Searching crystals of space group R3 for a target maximum zone-centre phonon frequency without LO shift

We searched 11 crystals of space group R3 for a maximum zone-centre phonon frequency without LO shift of 253.58 cm⁻¹ (tolerance 30.00 cm⁻¹), calculating one candidate after another with PET-MAD-S 1.6 in UPET 0.3.1.

Previous calculations provide the volume per atom for every candidate, listed below.

| candidate | volume per atom (Å³) |
|---|---|
| Ru4GeSn3 | 16.582 |
| Ru4SiGe3 | 14.104 |
| Cd2SiGeO6 | 10.819 |
| AlGa5As6 | 22.851 |
| V2AgHO6 | 10.724 |
| Zr6CN3 | 14.711 |
| Hf3Si3N8 | 11.582 |
| Ag3SCl | 21.899 |
| Mg2VBO6 | 9.501 |
| Ga3Pd4Si | 14.505 |
| Li2HfWS6 | 19.251 |

For crystals of space group R3, earlier results show that a larger volume per atom mostly goes with a lower maximum zone-centre phonon frequency without LO shift. The choice of candidate follows this. The search starts with Zr6CN3, giving 565.72 cm⁻¹. The value is too high, so the next candidate, Ru4GeSn3, has a larger volume per atom (16.582 Å³). It yields 246.22 cm⁻¹. This is the crystal sought, so the search ends here.